Sought here is a crystal among 14 films with (11-20) faces with an ionisation energy of 4.375 eV, within 0.100 eV. Values come from PBE in GPAW, one candidate at a time.

Known values of the band gap, from earlier calculations, for each candidate:

| candidate | crystal structure | film | band gap (eV) |
|---|---|---|---|
| Mg2ZnCdO4(11-20) | P3m1 | 8.4 Å | 1.587 |
| AlInBAs3(11-20) | P3m1 | 7.9 Å | 0.822 |
| Cd3SeS2(11-20) | P3m1 | 4.3 Å | 2.006 |
| GaAlP2(11-20) | P3m1 | 5.8 Å | 1.178 |
| AlBAs2(11-20) | R3m | 7.4 Å | 0.719 |
| Cs2PtC2(11-20) | P-3m1 | 8.6 Å | 0.481 |
| MgSnAs2(11-20) | – | 9 Å, As at the surface | 0.580 |
| AgBiAsI(11-20) | P3m1 | 8.5 Å | 0.633 |
| K2Sn2SbAs(11-20) | P3m1 | 4.3 Å | 0.675 |
| CuAgCl2(11-20) | P3m1 | 3.9 Å | 1.416 |
| Al2BAs3(11-20) | P3m1 | 7.7 Å | 0.851 |
| Sn2SbCl(11-20) | R-3m | 4.5 Å | 0.478 |
| Si3Ge4C(11-20) | P3m1 | 3.8 Å | 0.525 |
| Mg2GeSe3(11-20) | P-3m1 | 3.9 Å | 2.075 |

Guiding the choice is a trend from earlier results for films with (11-20) faces: those with a larger band gap mostly have a higher ionisation energy.

First up: AlInBAs3(11-20), with an ionisation energy of 5.037 eV.

That is too high, so a crystal with a smaller band gap is next: Sn2SbCl(11-20), whose band gap is 0.478 eV. It gives 4.398 eV.

This is the crystal that was looked for. It meets 4.375 eV, and the search needed two runs.